The lattice parameter a of Au2IO3 (R-3m) depends on the pressure. Which pressure gives 6.52 Å, within 0.03 Å? PBEsol calculations in VASP are used to find out. Runs are available only at 0, 4, 8 and 12 GPa.

The search starts at 0 GPa. The result is 6.72 Å. Current value: too high. It is known that pressure usually shortens the lattice parameters. That points to 8 GPa, which gives 6.38 Å.

A linear estimate from the last two runs puts the target at about 4.7 GPa. The next run is at 4 GPa, the nearest setting. Result: 6.54 Å. This meets the target of 6.52 Å. No further runs.